The question is which of 11 crystals of three elements has a formation energy of −3.2826 eV/atom, within 0.1000 eV/atom. The formation energy is calculated for one candidate at a time with r2SCAN in GPAW 26.7.0.

The table below gives the mean atomic mass of each candidate, which is already available.

| candidate | structure | mean atomic mass (u) |
|---|---|---|
| K3SiF7 | P4/mbm | 25.31 |
| Ca3ZnO4 | Imm2 | 31.20 |
| SrHfO3 | I4/mcm | 62.82 |
| HfTaN | P4/nmm | 124.48 |
| AlCu2Ag | R3m | 65.49 |
| VCu3S4 | I-42m | 46.23 |
| HfTiN2 | Cm | 63.59 |
| AlGa4Sb5 | Imm2 | 91.47 |
| Tl2SnBr6 | Fm-3m | 111.88 |
| VTl3Se4 | I-43m | 122.50 |
| YAlN2 | P4/nmm | 35.98 |

For crystals of three elements, earlier results show that the formation energy is mostly higher where the mean atomic mass is higher, so the search follows that trend.

HfTaN was calculated first and gives a formation energy of −0.8029 eV/atom. That is too high, so the next candidate should have a mean atomic mass that is lower: VCu3S4, with 46.23 u. It gives −0.6531 eV/atom. The result for VCu3S4 moved away from the target, against the rule of thumb, so the mean atomic mass is evidently not all that matters. The search continues regardless. Being too high, this calls for a candidate with a mean atomic mass that is lower. K3SiF7, at 25.31 u, gives −3.2908 eV/atom. Since this meets the target value −3.2826 eV/atom, the search is finished.